We want the biaxial strain in the (001) plane at which PbZrO3 (Amm2) has a volume per atom of 15.17 Å³. A deviation of up to 0.02 Å³ is acceptable. The calculations use PBE in VASP. Only the settings -1, 0, +1 and +2 % are open to us.

First run: at 0 %, the result is 15.01 Å³. At this point the value is too low. A known fact helps here: stretching a crystal usually gives it more volume. It points the search toward +2 %. The value for +2 % is 15.34 Å³. By a linear estimate, the target lies at about +1.0 %. The nearest setting available is +1 %, which yields 15.17 Å³. That result is close enough to the target of 15.17 Å³. The search stops here.

All runs so far are collected below in the order in which they were carried out.

| strain (%) | volume per atom (Å³) |
|---|---|
| 0 | 15.01 |
| 2 | 15.34 |
| 1 | 15.17 |